# Finding the biaxial strain in the (0001) plane at which GaBP2 (P3m1) reaches a target strain normal to the plane

Calculations with PBEsol in Quantum ESPRESSO are used to locate the biaxial strain in the (0001) plane at which GaBP2 (P3m1) has a strain normal to the plane of 0.42 %, within 0.04 %. Calculations are available only at -1.6, -0.8, +0.8 and +1.6 %.

At −0.8 %, the starting point, the value is 0.22 %. It is known that a crystal that is stretched in a plane usually gets thinner across it. Given a result that is too low, the search continued with −1.6 %, which gave 0.44 %. This satisfies the tolerance around the target 0.42 %, and the search concludes after two runs.